Finding the biaxial strain in the (0001) plane that gives TiAlBi2O6 (R-3) the wanted density

The question was at which biaxial strain in the (0001) plane the density of TiAlBi2O6 (R-3) comes to 8.21 g/cm³, within 0.02 g/cm³. I answered it by calculations with PET-OMat-S in UPET 0.3.1. The calculations can only be carried out at -1.2, 0, +1.2 and +2.4 %, so the answer is limited to these settings.

A first run at +1.2 % gave a value of 8.08 g/cm³. It is known that stretching a crystal usually lowers its density. As the value was too low, the next run used 0 %, and the result was 8.21 g/cm³. With this result the target is met within the tolerance, after two runs.